### Screening crystals that contain arsenic for a chosen band gap

The question in this part is which of 12 crystals that contain arsenic has a band gap of 0.9 eV, within 0.1 eV, where the band gap is calculated for one candidate at a time with HSEsol in VASP 6.6.1. Before these calculations, the structures of the crystals had been relaxed with a different method, r2SCAN. The following table gives the mean atomic mass of each candidate, which was known before the search.

```
candidate          mean atomic mass (u)
GaIn2As3 (P3m1)                    87.4
Al6AsP5 (Cm)                       32.6
Cu2AgAsS4 (I-4)                    54.8
AlIn2As3 (P3m1)                    80.2
B6AsP5 (Cm)                        24.6
La2AsN (R-3m)                      91.7
CoAsS (Pmn2_1)                     55.3
Al5As3P2 (Imm2)                    42.2
TaNb3As2P2 (Pmm2)                  83.9
InAs (wurtzite)                    94.9
Ba3AsN (Pm-3m)                    100.2
GaAs (wurtzite)                    72.3
```

Among crystals that contain arsenic, previous results suggest that when the mean atomic mass is higher, the band gap is mostly smaller, so this relation was used to select candidates.

I started with Ba3AsN, and its band gap comes out as 0.7 eV.

As this is too low, a crystal with a lower mean atomic mass was needed, so InAs (mean atomic mass of 94.9 u) came next and gave 0.3 eV.

Against the rule of thumb, InAs moved the result further from the target, which shows that the mean atomic mass alone does not decide the outcome, and the search goes on. Because the last result is too low, GaAs was taken next, as its mean atomic mass of 72.3 u is lower, and the calculation gives 1.3 eV.

A straight line through the last two results puts the target at a mean atomic mass of about 81.3 u. Of the remaining candidates, AlIn2As3 comes closest with 80.2 u, and it gives 0.9 eV.

Since this result lies within the tolerance, this crystal is the one being looked for, and the search was complete after four runs.